## Searching crystals of space group P2/m for a target density

Using PBE in CP2K 2026.2, the density was computed candidate by candidate to find, among 10 crystals of space group P2/m, one at 10.169 g/cm³ within 0.200 g/cm³. The following table contains the mean atomic mass of all candidates, which was known in advance.

| candidate | mean atomic mass (u) |
|---|---|
| ZrTiSi2 | 49 |
| Al2NiCu | 44 |
| AlW3 | 145 |
| RuMo7 | 97 |
| Cu7AuO4 | 59 |
| Si3GeO8 | 24 |
| TiTa2VB4 | 63 |
| Ti2CoMo | 63 |
| CaMgZn4As4 | 63 |
| HfSn3O8 | 55 |

Previous results on crystals of space group P2/m showed the mean atomic mass and the density mostly rising together, those with a higher mean atomic mass having a higher density. This guided the search.

1. The search started with Ti2CoMo and obtained 7.146 g/cm³.
2. The result fell short of the target, so a candidate with a higher mean atomic mass was calculated next. For RuMo7, with 97 u, the result was 10.214 g/cm³.

This crystal was accordingly the one sought, and no further candidates were examined after two runs.